## On the strain along [111] under uniaxial stress required for a prescribed volume per atom of NaI (rock salt)

At which strain along [111] under uniaxial stress does the volume per atom of NaI (rock salt) come to 32.562 Å³, within 0.020 Å³? This is determined from PBE+D3 calculations carried out in SIESTA. Calculations can be carried out only at -4.5, -3, -1.5 and 0 %.

A first calculation at -1.5 % gives 32.717 Å³. The current value is too high. It is known that stretching a crystal usually gives it more volume. The search therefore moves to -3 %, which yields 32.557 Å³. The target, 32.562 Å³, is thus reached within the tolerance after two runs. If the runs are interpolated, exactly 32.562 Å³ is reached at roughly -2.95 %.